For FeCoNiPt (Pmmm), we search for the strain along [010] under uniaxial stress that gives a uniaxial stress of −1.189 GPa, within 0.300 GPa, using PBEsol as implemented in VASP 6.6.1. We compute this quantity only at -1.5, -0.75, +0.75 and +1.5 %.

The search begins at −1.5 %, which yields −2.600 GPa.

With the current value too low, we turn to +0.75 %, because more stretching needs more tensile stress. This run yields 1.346 GPa.

A linear estimate from the last two runs puts the target near −0.70 %, so we run at −0.75 %, the closest available setting, and obtain −1.312 GPa.

The result meets the tolerance, and no further runs are needed.